# Finding the pressure that gives BeTe (zinc blende) a chosen lattice parameter a

This search looks for the pressure that gives BeTe (zinc blende) a lattice parameter a of 5.4921 Å, to within 0.0030 Å. Each run is a PET-OMAD-S+D3(BJ) calculation in UPET 0.3.1. Runs can be made at 0, 0.5, 1, 1.5 and 2 GPa only.

A first calculation at 0 GPa yields 5.5449 Å.
The result so far was too high. Since pressure usually shortens the lattice parameters, the next run used 1 GPa. It gave 5.5167 Å.
A linear estimate from the last two runs puts the target near 1.87 GPa. The closest setting is 2 GPa, which gives 5.4901 Å.
This is within the tolerance, and the search ended.